## Setting biaxial strain in the (001) plane for a target in-plane stress in LiHf2BiO6 (C2/m)

This entry seeks the biaxial strain in the (001) plane at which LiHf2BiO6 (C2/m) has an in-plane stress of 2.06 GPa. A deviation of 0.20 GPa is accepted. The runs use PBE in SIESTA. Runs are available only at the following settings: -1.6, -0.8, +0.8 and +1.6 %.

Run one is at -0.8 %. It gives -1.12 GPa. It is known that more stretching needs more tensile stress. The value reached so far is too low. The next run therefore uses +1.6 %. Its result is 2.06 GPa. The result matches the target of 2.06 GPa within the tolerance. The search stops after two runs.